Sought here is the biaxial strain in the (001) plane that gives BaCdPF (P4/nmm) a band gap of 1.59 eV within 0.02 eV. The values come from HSE06@PBE in GPAW 26.7.0. Structures used here were relaxed beforehand with LDA. Runs are possible only at 0, +1.5, +3 and +4.5 %.

Starting at 0 % yields 1.87 eV.

Starting from an extreme setting gave a value that was too high. That leaves settings on one side only, and +3 % comes next, with a result of 1.60 eV. The target of 1.59 eV is met within the tolerance, and the search is complete after two runs.